## Matching a target shear modulus within a set of crystals of space group Pmmm

Among 9 crystals of space group Pmmm, we look for a shear modulus of 175 GPa, give or take 1 GPa. The candidates are calculated one after another using PET-MAD-S 1.6 in UPET 0.3.1.

Earlier work has given us the volume per atom for all candidates, shown in the following table.

```
candidate	volume per atom (Å³)
ZrTi3Si4	15.42
CsGeI2Br	39.28
TiVSi2	13.58
VWB4	8.22
Ti2SiGe	15.16
LiCdAu2Pt4	16.02
Sc2PBr2Cl	24.80
ZrVSi2	15.53
HfVSi2	15.14
```

Earlier results give us a hint for crystals of space group Pmmm. Those whose volume per atom is larger mostly have a shear modulus that is lower, so we pick candidates with that in mind.

1. The first candidate is CsGeI2Br, with a shear modulus of 10 GPa.
2. Too low. We move to VWB4, whose volume per atom is smaller at 8.22 Å³, and get 175 GPa.

With this result within the tolerance, we have found our crystal after two runs in total.